The task: find the strain along [100] under uniaxial stress that gives TiVSi2Ge2 (F222) a mean nearest-neighbour distance of 2.5529 Å, within 0.0004 Å. We use PBE in the unnamed code. Only the settings -1.6, -0.8, 0, +0.8 and +1.6 % are available for a run, and the search stays within them.

The first run, at 0 %, gives 2.5556 Å. So far the value is too high. We know that stretching a crystal usually moves its atoms apart. This points to -0.8 % as the next setting, and it yields 2.5536 Å.

The value moves toward the target without reaching it. A run further on, at -1.6 %, returns 2.5518 Å. Between -1.6 % and -0.8 %, which sit next to each other among the settings, the result crosses 2.5529 Å. Neither value lies within the tolerance, so the search ends without a match. -0.8 % gives the nearest result, 2.5536 Å. Interpolating linearly, the target falls at about -1.11 %.